We search 12 crystals that contain selenium for one with a minimum direct gap of 0.31 eV, within 0.04 eV, and calculate each candidate in turn with TM in VASP. We take the structures from an earlier relaxation with HSE06+D3. For each candidate we already know the mean atomic mass, as listed below.

| candidate | mean atomic mass (u) |
|---|---|
| InSe (P6_3/mmc) | 96.90 |
| AlIn2Se3 (P1) | 82.26 |
| Zn2Al2Se5 (P-3m1) | 64.40 |
| Ca2Al2Se5 (P-3m1) | 58.78 |
| Bi3SbTe4Se2 (Pm) | 141.70 |
| Bi2Te2Se (R-3m) | 150.43 |
| GaSe (P-6m2) | 74.35 |
| Al2Cd2Se5 (P-3m1) | 74.85 |
| Mg2Al2Se5 (P-3m1) | 55.27 |
| Bi6Te3Se4S2 (Cm) | 134.45 |
| Bi6Te3Se4S2 (P-1) | 134.45 |
| In2Se3 (P-3m1) | 93.31 |

We choose candidates using a trend from earlier results for crystals that contain selenium: where the mean atomic mass is higher, the minimum direct gap is mostly smaller. We begin with GaSe and obtain a minimum direct gap of 1.30 eV. The result is too high. Next comes Bi3SbTe4Se2, whose mean atomic mass is higher at 141.70 u, and it yields 0.29 eV. This crystal meets the target of 0.31 eV, so the search ends after two runs.